We want the thickness of a film with (0001) faces at which Te (P3_221) has a mean nearest-neighbour distance of 2.8566 Å, give or take 0.0040 Å, and find it with PBE in VASP 6.6.1. Only the settings 4, 9.9, 15.9 and 21.9 Å are available for runs.

A first calculation at 4 Å yields 2.6127 Å. The first run used the setting at one end of the range, and its value came out too low. That leaves only the settings on one side, so 9.9 Å is tried next. It gives 2.8165 Å. That was a move in the right direction, though not far enough, so we go on to 15.9 Å, which gives 2.8584 Å. That is within the tolerance, and the search is complete.